Among 11 crystals of space group Cm that contain nitrogen, one with a mean nearest-neighbour distance of 1.77 Å, within 0.02 Å, is sought. Calculations use MACE-MPA-0 in MACE, for one candidate at a time.

The known mean atomic mass of the candidates is as follows.

```
candidate,mean atomic mass (u)
Ti3NbCN3,36.3
Al2B3P3N2,20.7
Zr2Nb3Si2N3,55.9
Hf2TaN3,96.7
AlGa3Sb2N2,63.5
Y2AlBN4,34.0
YSc3Si6N8O6,25.0
Nb3V2N5,45.1
Ga2In3As3N2,73.7
Al5GaN6,24.1
AlGa4BN6,33.4
```

The choice follows a trend seen in earlier results for crystals of space group Cm that contain nitrogen. Those with a higher mean atomic mass mostly have a larger mean nearest-neighbour distance.

We start with Ti3NbCN3. The calculated mean nearest-neighbour distance is 2.11 Å. This lies above the target. We therefore try Al2B3P3N2, whose mean atomic mass is lower, at 20.7 u. Its result is 1.78 Å. This is the crystal that was sought.